### Screening crystals that contain indium by band gap

We calculate the band gap of 9 crystals that contain indium one by one with r2SCAN in VASP until one reaches 1.43 eV within 0.10 eV. We relax the crystal structures with PBEsol before these calculations. The table below lists the mean atomic mass of each candidate, which is already known.

```json
[
  {"candidate": "Ga5In2P7", "structure": "R3m", "mean atomic mass (u)": 56.79},
  {"candidate": "InAg9AuSb", "structure": "Pm", "mean atomic mass (u)": 117.03},
  {"candidate": "GaInB2N4", "structure": "I-4", "mean atomic mass (u)": 32.77},
  {"candidate": "AgInTe2", "structure": "R-3m", "mean atomic mass (u)": 119.47},
  {"candidate": "ScAlGa3InN6", "structure": "Cm", "mean atomic mass (u)": 40.00},
  {"candidate": "Ga3InO6", "structure": "R3", "mean atomic mass (u)": 42.00},
  {"candidate": "AlInS3", "structure": "Cm", "mean atomic mass (u)": 47.60},
  {"candidate": "In5Au3Sn3Sb", "structure": "Amm2", "mean atomic mass (u)": 136.91},
  {"candidate": "LaIn3Si2", "structure": "P6/mmm", "mean atomic mass (u)": 89.92}
]
```

Among crystals that contain indium, a higher mean atomic mass mostly goes with a smaller band gap, according to earlier results. The search uses this to pick candidates.

The search begins with In5Au3Sn3Sb. Its band gap is 0.00 eV.

Too low. We therefore turn to LaIn3Si2, whose mean atomic mass is lower at 89.92 u, and obtain 0.00 eV.

We are below the target and move to a lower mean atomic mass: AlInS3, at 47.60 u, yields 2.07 eV.

A linear estimate from the last two results suggests a mean atomic mass of roughly 60.68 u. The closest remaining candidate is Ga5In2P7, with 56.79 u, whose calculation yielded 1.39 eV.

With this result the crystal matches 1.43 eV, and the search stops after four runs.